The question is which of 12 crystals that contain selenium has a longitudinal speed of sound of 5.0 km/s, within 0.1 km/s. The longitudinal speed of sound is calculated with PBEsol in VASP 6.6.1, one candidate at a time.

Values of the volume per atom, known from earlier calculations, are given for each candidate in the table below.

```
candidate    structure  volume per atom (Å³)
ZnCdSe2            R3m                25.236
Mg2SeS              Cm                24.258
Ni3Se2             R32                14.534
TaAg3Te2Se2       Cmm2                29.798
CaMg2CdSe4          Cm                28.645
BaLi4Se2I2      P4/mmm                29.040
ZnCd3Te2Se2       Cmm2                29.522
AlCdAsSe           R3m                25.178
Mg2Cd4Te5Se       Pmm2                32.878
MgCdSe2           R-3m                21.380
Na3BiSe4         I-43m                25.661
Cd4Te2SeS           Pm                30.225
```

Within crystals that contain selenium, those with a larger volume per atom have mostly shown a lower longitudinal speed of sound in earlier results, and the selection follows this rule.

1. Calculation starts with Mg2Cd4Te5Se, whose longitudinal speed of sound comes out at 3.4 km/s.
2. With the result below the target, the search moves to a smaller volume per atom and takes AlCdAsSe (25.178 Å³), which gives 4.5 km/s.
3. Joining the last two points by a straight line gives about 21.678 Å³ as the volume per atom for the target. Among those left, MgCdSe2 at 21.380 Å³ is nearest, with a result of 4.5 km/s.
4. This is too low, so a crystal with a smaller volume per atom is next: Ni3Se2, with 14.534 Å³. It gives 5.1 km/s.

This crystal meets the target of 5.0 km/s, so the search ends after four runs.